# Finding the share of S replaced by Se that gives MgS (rock salt) the wanted lattice parameter a

We want to find the share of S replaced by Se at which MgS (rock salt) has a lattice parameter a of 5.50 Å, give or take 0.01 Å. To find it, we run PBE in VASP 6.6.1. Runs exist for 0, 50, 75 and 100 %. Those are the only settings we can pick from.

So first we try 0 %. That gives 5.22 Å. So the opening run was at the edge of the range, and it gave too low a value. There is no room to go further out, which means every remaining candidate is on one side. We take 50 % next and get 5.37 Å.

If we draw a straight line through the last two runs, it reaches the target at about 93 %. The nearest setting we can use is 100 %, and that gives 5.50 Å. Since this is within the tolerance of the target value, there is no need for another run.